Matching a wanted minimum direct gap within crystals that contain indium

Out of 16 crystals that contain indium, which has a minimum direct gap of 0.42 eV, within 0.07 eV? I computed candidates one after another with PBE+D3(BJ) in GPAW. Previous calculations provide the volume per atom for each candidate, listed below.

```
candidate              volume per atom (Å³)
AlInAsP (Pmm2)                       24.025
Ga3InTe4 (P3m1)                      30.990
InS (R3m)                            25.949
GaInTeSe (R3m)                       29.471
TaInCl8 (P2)                         27.557
AlInS3 (Cm)                          20.679
In2SeS (C2/m)                        24.279
GaInSeS (P6_3mc)                     25.268
Ga6In6TeSe9S2 (P31m)                 27.046
In8Te2Se5S (P3m1)                    30.196
Al2InP3 (P3m1)                       21.921
Al2InAs2P (Imm2)                     23.575
Ga2In2TeSe3 (Pm)                     28.099
InCuI3Br (Cm)                        31.660
Al2GaIn9Te3Se9 (P31m)                29.098
GaInP2 (P-4m2)                       22.947
```

The choice uses a trend from earlier results for crystals that contain indium: where the volume per atom is larger, the minimum direct gap is mostly smaller. Starting with GaInP2: 0.95 eV. Since the value is too high, the next candidate is GaInSeS, whose volume per atom is larger (25.268 Å³). Result: 0.60 eV. A straight line through the last two results puts the target at a volume per atom of about 26.462 Å³. Closest among those left is InS (25.949 Å³), which gives 0.75 eV. The result of InS moved away from the target, so the volume per atom is only part of the picture. Since the value is too high, the next candidate is TaInCl8, whose volume per atom is larger (27.557 Å³). Result: 2.64 eV. That went against the rule of thumb: TaInCl8 is further from the target, so more than the volume per atom matters. Since the value is too high, the next candidate is InCuI3Br, whose volume per atom is larger (31.660 Å³). Result: 0.41 eV. It matches 0.42 eV, which ends the search after five runs.